### The volume per atom of crystals of space group Pm-3m that contain selenium: a search for a wanted value

Here we search 9 crystals of space group Pm-3m that contain selenium for a volume per atom of 23.892 Å³, allowing 0.300 Å³. The calculations use LDA in VASP and treat one candidate at a time. The table below lists the mean atomic mass of each candidate, which is already known.

| candidate | mean atomic mass (u) |
|---|---|
| LaY3Se4 | 90 |
| Pb4Te3Se | 161 |
| La3YSe4 | 103 |
| Y4Se3S | 78 |
| MgZn3Se4 | 67 |
| Pb4TeSe3 | 149 |
| Se | 79 |
| LaBi3Se4 | 135 |
| Y4SeS3 | 66 |

For crystals of space group Pm-3m that contain selenium, earlier results suggest a simple trend: the mean atomic mass and the volume per atom tend to rise together, so a higher mean atomic mass mostly means a larger volume per atom. We let this trend guide the search. We begin with Y4SeS3, which gives 20.587 Å³. That lies below the target, so we look for a higher mean atomic mass. The choice is LaY3Se4, whose mean atomic mass is 90 u, and the result is 23.700 Å³. That matches the target of 23.892 Å³, so this is the crystal we wanted, and the search is complete after two runs.